Which crystal should we pick? The candidates are 9 crystals that contain aluminium. The goal is an estimated Vickers hardness of 2.1 GPa, within 0.1 GPa. We compute the estimated Vickers hardness of each candidate separately, with SevenNet-0+D3(BJ) in SevenNet 0.13.0.

Earlier calculations give the volume per atom of each candidate. They are listed below.

```
candidate,volume per atom (Å³)
AlIn2AsN2 (Cm),17.57
Al2InP3 (Imm2),21.81
AlGa3In2Sb6 (P3m1),30.84
AlGa3In2N6 (P31m),12.62
Al4SbAs3 (Cm),24.09
AlGaIn2Sb4 (R3m),31.95
Al2InAs3 (Imm2),24.48
Al5Sb4As (Imm2),27.67
Al3GaB2P6 (Pm),16.97
```

We can use a trend seen in crystals that contain aluminium. Those with a larger volume per atom mostly have a lower estimated Vickers hardness.

We start with Al2InAs3. The result is 3.7 GPa. Too high, so the next pick has a larger volume per atom. That is Al5Sb4As, at 27.67 Å³, and it comes out at 2.9 GPa. From a straight line through the last two results, we expect the target near a volume per atom of 30.86 Å³. Among those left, AlGa3In2Sb6 is nearest, with 30.84 Å³. There we get 2.1 GPa. This crystal is the one we were looking for.